Which of 10 crystals that contain oxygen has an effective hole mass of 1.954 mₑ, within 0.050 mₑ? To answer this, the effective hole mass is computed for each candidate in turn, with PBEsol in GPAW 26.7.0.

The table below lists the band gap of each candidate as obtained in earlier calculations.

```
candidate         band gap (eV)
SiGeP2O (P2_1)             0.92
LuMgNO (P4/mmm)            0.75
La8Se3N4O3 (Pm)            0.87
ZrSi2GeO8 (Pm)             1.29
ScTaO4 (P2_1/c)            2.61
Si3SnO8 (C2/m)             3.34
HfSi2SnO8 (Pmmm)           1.94
HfO2 (P4_2/mnm)            3.83
YTaO4 (P2_1)               3.08
PbTeO3 (P2_1/m)            2.22
```

Previous results for crystals that contain oxygen show band gap and effective hole mass rising together in most cases, those with a larger band gap having a larger effective hole mass. This was used to direct the search.

Starting with PbTeO3, the calculated value is 1.257 mₑ. The result lies below the target, so Si3SnO8, whose band gap is larger at 3.34 eV, is calculated next. It yields 1.317 mₑ. Since the result is too low, HfO2 is chosen next for its larger band gap of 3.83 eV. Its calculated value is 1.988 mₑ. Its value lies within the tolerance, and it is thus the crystal sought.